## Density of WMo3C4 (P6_3/mmc) as a function of biaxial strain in the (0001) plane

This section searches for the biaxial strain in the (0001) plane that gives WMo3C4 (P6_3/mmc) a density of 10.867 g/cm³, with a tolerance of 0.040 g/cm³. All runs use LDA, as implemented in SIESTA. The available settings are limited to -2.4, -1.2, 0, +1.2 and +2.4 %.

We start at -2.4 %, which gives 10.978 g/cm³. So far the value is too high. The next setting, 0 %, is chosen on the side indicated by the fact that stretching a crystal usually lowers its density, and it gives 10.596 g/cm³.

A linear estimate from the last two runs places the target near -1.7 %. The closest setting that can be run is -1.2 %, and it gives 10.784 g/cm³. Between the adjacent settings -2.4 % and -1.2 % the result crosses 10.867 g/cm³, but neither run is within the tolerance. Of the two, -1.2 % comes closest with 10.784 g/cm³. Interpolating linearly, the target would be reached near -1.7 %.